A crystal with a shear modulus of 30.52 GPa within 0.80 GPa is sought among 12 crystals of space group Pmm2 that contain phosphorus. The calculations, performed one candidate at a time, employ GFN1-xTB in tblite 0.8.0.

The mean nearest-neighbour distance of each candidate, known from earlier calculations, is listed below.

```
candidate     mean nearest-neighbour distance (Å)
Al3Ga3As2P4                                2.4056
In4As3P                                    2.6056
Al4As3P                                    2.3909
In3As2P                                    2.6010
B4SbAsP2                                   2.0250
Al5InAs4P2                                 2.4091
Al3Ga3P5N                                  2.3409
Al4GaInAs4P2                               2.3916
Al2Ga2AsP3                                 2.4039
Al7GaAs4P4                                 2.3937
In6AsP5                                    2.5859
Al2GaInAsP3                                2.4113
```

Earlier results for crystals of space group Pmm2 that contain phosphorus show that those with a larger mean nearest-neighbour distance mostly have a lower shear modulus. This tendency guides the choice of candidates.

The first candidate is Al5InAs4P2, with a calculated shear modulus of 25.68 GPa.

The result being too low, the search proceeds to Al4As3P, whose mean nearest-neighbour distance of 2.3909 Å is smaller. It returns 30.50 GPa.

Its result meets the target of 30.52 GPa, so this is the crystal that was looked for.